Setting share of As replaced by N to reach a given bulk modulus in GaAs (zinc blende)

Search over share of As replaced by N for GaAs (zinc blende). Goal: bulk modulus = 190.3 GPa within 6.0 GPa. Runs: PBEsol, VASP. Runs are available only at 0, 25, 50, 75 and 100 %.

First run at 50 % gives 104.8 GPa. To see which way to go from a value that is too low, run at 25 %. It gives 84.1 GPa. Wrong way. Try 75 %: 136.6 GPa. Continue further, to 100 %: 187.9 GPa. This is within the tolerance around the target of 190.3 GPa, so the search ends here after four runs.